I want the biaxial strain in the (100) plane at which W4SeS7 (Cm) has an effective hole mass of 0.66 mₑ, to within 0.01 mₑ. The runs are PBE+D3(BJ) calculations in VASP. Runs are possible at -3, -2, -1 and 0 % only, so I have to work with those points.

First run at -2 %: 0.76 mₑ. That is too high, and one run does not tell me which way to move, so I try -1 % next. It gives 0.71 mₑ. A straight line through the last two runs reaches the target at about 0.0 %. The nearest available setting is 0 %, which gives 0.66 mₑ. Close enough to 0.66 mₑ. I stop the search after three runs.